**Which of the crystals of space group Immm that contain selenium reaches the wanted lattice parameter b?**

We search 11 crystals of space group Immm that contain selenium for one with a lattice parameter b of 5.59 Å, within 0.02 Å, and calculate each candidate in turn with LDA in SIESTA. The following table gives the mean atomic mass, known in advance, for each candidate.

| candidate | mean atomic mass (u) |
|---|---|
| ZnHg2TeSe2 | 125.4 |
| Zn2PbSe3 | 95.8 |
| BiSbSe3 | 113.5 |
| Zn2HgSe3 | 94.7 |
| Mg2ZnTeSe2 | 66.6 |
| ZnCd2TeSe2 | 96.0 |
| SnPb2Se3 | 128.3 |
| ZnPb2TeSe2 | 127.6 |
| Mg5Se4S | 46.9 |
| Zn2BeSe3 | 62.8 |
| Zn2SnSe3 | 81.1 |

The choice of candidates follows earlier results for crystals of space group Immm that contain selenium, in which those with a higher mean atomic mass mostly show a larger lattice parameter b.

1. We begin with BiSbSe3 and obtain a lattice parameter b of 5.94 Å.
2. This is too high, so we move to a crystal with a lower mean atomic mass: Zn2SnSe3, with 81.1 u. It gives 5.59 Å.

The search therefore ends with this crystal as the one we are looking for.